Tuning the density of CaF2 (fluorite) by adjusting the share of Ca replaced by Mg

For CaF2 (fluorite), the aim is a density of 3.204 g/cm³ within 0.007 g/cm³. The share of Ca replaced by Mg is varied, and each setting is calculated with vdW-DF-cx in SIESTA 5.4.2. We were able to run the calculations at 0, 25, 50, 75 and 100 %, and at no other settings.

At 100 %, the starting point, the result is 3.316 g/cm³. Since the value from the first run is too high and that run already used the end of the range, every remaining candidate lies on one side. The next candidate, 50 %, gives 3.233 g/cm³. Based on a linear estimate through the last two runs, the target should lie at about 33 %. At 25 %, the nearest available setting, the result is 3.207 g/cm³. This lies within the tolerance, which completes the search.